# Finding the biaxial strain in the (100) plane that gives V2Mn2O7 (C2/m) a set volume per atom

VASP 6.6.1 calculations with PBE guide the search. The target is a volume per atom of 12.748 Å³ for V2Mn2O7 (C2/m), within 0.020 Å³. We vary the biaxial strain in the (100) plane. The runs exist for 0, +1, +2 and +3 %, and for no other settings.

The first run, at 0 %, gives 12.633 Å³. Here stretching a crystal usually gives it more volume. Our result is too low, so +2 % is the sensible next step. It yields 12.877 Å³. The linear estimate from the last two runs is about +0.9 %. The nearest setting we can use is +1 %. The result is 12.745 Å³. This is close enough. We end the search here.